In-plane stress of Ba2TiSnO6 (P4/mmm) as a function of biaxial strain in the (110) plane

At which biaxial strain in the (110) plane does the in-plane stress of Ba2TiSnO6 (P4/mmm) reach −8.9 GPa, within 0.8 GPa? Calculations with rigid-ion Morse in LAMMPS answer this question. Calculations can only be run at -3, -1.5, +1.5 and +3 %.

A first run at −1.5 % results in −4.0 GPa.

So far the value is too high. Since more stretching needs more tensile stress, the next setting lies on the side that corrects this, and −3 % gives −8.7 GPa. Since the result falls within the tolerance of the target, the search ends.